The aim was a minimum optical phonon frequency of 129 cm⁻¹ for Se (P3_121), within 1 cm⁻¹, by varying the biaxial strain in the (0001) plane. Calculations used PBE+D3(BJ) in VASP. Only -3, -1.5, 0, +1.5 and +3 % are available as settings for the runs.

The run at 0 % gives 125 cm⁻¹.
The value is too low, and one run does not show which way to go. A run at +3 % gives 118 cm⁻¹.
A straight line through the last two runs reaches the target at about -1.7 %. The nearest available setting is -1.5 %, which gives 129 cm⁻¹.
The target is reached at -1.5 %, with 129 cm⁻¹. In total we made three runs.